**How a crystal with a target formation energy is picked out from crystals that contain barium**

Among 14 crystals that contain barium, the one with a formation energy of −0.805 eV/atom is to be found, to within 0.100 eV/atom. The candidates are calculated one at a time in SevenNet with SevenNet-l3i5.

For each candidate, the volume per atom has been calculated before. The values are as follows.

```json
[
  {"candidate": "Ba3Hf2TaO9 (P4/mmm)", "volume per atom (Å³)": 14.60},
  {"candidate": "Ba2TaAlO6 (Fm-3m)", "volume per atom (Å³)": 13.07},
  {"candidate": "Ba2RuO4 (I4/mmm)", "volume per atom (Å³)": 15.87},
  {"candidate": "Ba2SO5 (C2/m)", "volume per atom (Å³)": 18.52},
  {"candidate": "BaCaRu2O6 (P4/mmm)", "volume per atom (Å³)": 12.72},
  {"candidate": "BaZr2PbO6 (Pmm2)", "volume per atom (Å³)": 15.37},
  {"candidate": "BaSrZr2O6 (Pmm2)", "volume per atom (Å³)": 15.14},
  {"candidate": "Ba2CuSe3 (P-6)", "volume per atom (Å³)": 39.77},
  {"candidate": "BaZrPb2Se7 (Imma)", "volume per atom (Å³)": 32.01},
  {"candidate": "BaAlGaO3F2 (P-62c)", "volume per atom (Å³)": 13.64},
  {"candidate": "Ba2TiSnO6 (Pmm2)", "volume per atom (Å³)": 14.04},
  {"candidate": "BaTi2PbO6 (P4mm)", "volume per atom (Å³)": 13.43},
  {"candidate": "Ba3MgSi8 (Cmmm)", "volume per atom (Å³)": 24.49},
  {"candidate": "BaHfAl2O6 (Imm2)", "volume per atom (Å³)": 11.21}
]
```

Among crystals that contain barium, a larger volume per atom has mostly been found together with a higher formation energy in earlier results. The search is guided by this rule.

The first candidate is Ba2TiSnO6, for which a formation energy of −2.641 eV/atom is obtained. The result lies below the target. For this reason BaZrPb2Se7 is taken next, as its volume per atom is larger (32.01 Å³). A value of −0.763 eV/atom is obtained. The target, −0.805 eV/atom, is met within the tolerance, so the search ends with this crystal after two runs.